Which pressure gives MgZnPbS3 (Imm2) a band gap of 0.306 eV within 0.010 eV? Runs with LDA in FLEUR MaX-R8.1 answer this. The structures used had been relaxed with PBE. The available settings are limited to 0, 2, 4 and 6 GPa.

First run at 4 GPa gives 0.380 eV. The value is too high, and the direction is not yet known. A second run at 2 GPa gives 0.463 eV. The last two runs, joined by a straight line, put the target near 5.8 GPa. At 6 GPa, the closest setting available: 0.301 eV. That matches 0.306 eV within tolerance, and the search stops here, after three runs.